**Search over the strain along [0001] under uniaxial stress for a target density of CuAg (R-3m)**

Calculations with SCAN+rVV10 in VASP were used to establish the strain along [0001] under uniaxial stress at which CuAg (R-3m) attained a density of 9.937 g/cm³, with a tolerance of 0.007 g/cm³. The grid of settings comprised -1.5, -0.75, 0, +0.75 and +1.5 % only.

Starting at 0 %, we obtained 9.986 g/cm³.

The result was too high. It is known that stretching a crystal usually lowers its density. The search therefore moved to +1.5 %, and this run gave 9.916 g/cm³.

A straight line through the last two runs reached the target at about +1.05 %. The nearest available setting was +0.75 %, which gave 9.952 g/cm³.

No setting met the tolerance. The target of 9.937 g/cm³ lay between the results for +0.75 % and +1.5 %, which are neighbouring settings, but neither result was close enough. The closer one was +0.75 %, with 9.952 g/cm³. Linear interpolation between the two results placed the target at about +1.06 %.

Each calculation reported in this section appears in the table below, in the order in which it was run.

| strain (%) | density (g/cm³) |
|---|---|
| 0 | 9.986 |
| 1.5 | 9.916 |
| 0.75 | 9.952 |